At which biaxial strain in the (10-10) plane does SiC (P3m1) attain a band gap of 2.098 eV, within a tolerance of 0.005 eV? Calculations with GFN1-xTB in tblite 0.8.0 are used to answer this. The geometries were taken from an earlier relaxation carried out with r2SCAN. Calculations are available only at the following settings: 0, +0.5, +1 and +1.5 %.

An initial calculation at 0 % yields 2.165 eV. With the first run placed at the limit of the range and its value above the target, the choice of direction is fixed. The workflow proceeds to +0.5 %, for which the result is 2.130 eV. On a linear estimate from the last two runs, the target lies near +0.96 %. The closest setting available is +1 %, and the result there is 2.096 eV. This value agrees with the target of 2.098 eV within the tolerance, so no further run is required.